We search 10 indium-doped crystals for a change in volume per atom of 0.94 %, within 0.10 %. The calculations use PBEsol in VASP 6.6.1. One candidate is done at a time.

From earlier calculations, the distance to the site's neighbours is known for every candidate. It is listed below.

| candidate | crystal structure | defect | mean distance to neighbours (Å) |
|---|---|---|---|
| BaTiO3 | R3m | In-doped, cell of 35 atoms | 2.142 |
| GeFe2O4 | spinel | In-doped, cell of 28 atoms | 2.043 |
| SnTe | I4/mmm | In-doped, +1% biaxial strain in the (001) plane, cell of 32 atoms | 3.189 |
| SnSiO4 | Cmmm | In-doped, +1% biaxial strain in the (001) plane, cell of 24 atoms | 2.104 |
| AlGaO3 | R3c | In-doped, cell of 40 atoms | 2.143 |
| AlGa3P4 | Pmm2 | In-doped, cell of 32 atoms | 2.504 |
| MgCdTe2 | R3m | In-doped, −2% biaxial strain in the (0001) plane, cell of 28 atoms | 2.900 |
| SiSn5 | P-3m1 | In-doped, cell of 36 atoms | 2.712 |
| ZnAl | WC type | In-doped, cell of 36 atoms | 2.880 |
| Mg3ZnGe2O8 | R-3m | In-doped, cell of 28 atoms | 2.028 |

Earlier data on indium-doped crystals help here. Those with a larger distance to the site's neighbours tend to have a smaller change in volume per atom. So the distance to the site's neighbours points to the next candidate.

In-doped GeFe2O4 is calculated first. It gives 3.10 %. Too high. Next comes a crystal with a larger distance to the site's neighbours, In-doped SiSn5 (2.712 Å). Result: -0.15 %. From the last two results, a straight line gives a distance to the site's neighbours of about 2.488 Å. The candidate In-doped AlGa3P4, at 2.504 Å, is nearest. It gives 1.49 %. After three runs, no crystal was found. The wanted crystal should have a distance to the site's neighbours from 2.504 Å to 2.712 Å. This follows from the results and from the rule that guided the search. None of the remaining candidates falls in that window. The nearest value came from In-doped AlGa3P4: 1.49 %.